A step-by-step screen of crystals of space group P-43m for a wanted mean nearest-neighbour distance

Our question is which of 9 crystals of space group P-43m has a mean nearest-neighbour distance of 1.926 Å, allowing a tolerance of 0.020 Å. We calculate the mean nearest-neighbour distance with r2SCAN+D3(BJ) in GPAW, one candidate after another.

For each candidate the mean atomic mass is known in advance, as the following table shows.

```
candidate,mean atomic mass (u)
NaAg3I4,107
Li4AlGa3C4,26
In4PN3,67
Li4Al3GaC4,19
MgBe7C4,11
B4PN3,15
Si3GeC4,26
AlGa3P4,45
Na3LiCl4,27
```

A helpful pattern comes from earlier results for crystals of space group P-43m: when the mean atomic mass is higher, the mean nearest-neighbour distance is mostly larger too. We use this to decide where to look. We begin with AlGa3P4, whose mean nearest-neighbour distance comes out as 2.360 Å. The result is too high. Following our rule, we turn to MgBe7C4, which has a lower mean atomic mass of 11 u, and obtain 1.915 Å. This crystal therefore meets the target of 1.926 Å within the tolerance, and the search stops after two runs.